How the biaxial strain in the (111) plane controls the in-plane stress of BAs (zinc blende)

Using CP2K and optB88-vdW, we look for the biaxial strain in the (111) plane at which the calculated in-plane stress of BAs (zinc blende) equals −6.06 GPa, allowing a deviation of 0.50 GPa. Keep in mind that runs are available only at -1.6, -0.8, +0.8 and +1.6 %, so the answer has to be one of these values.

We begin with a run at −0.8 %, which gives −2.85 GPa. Since the value is too high and more stretching needs more tensile stress, there is no need to test settings on the other side. The next run, at −1.6 %, produces −5.91 GPa. This meets the target of −6.06 GPa within the tolerance, and the search is complete.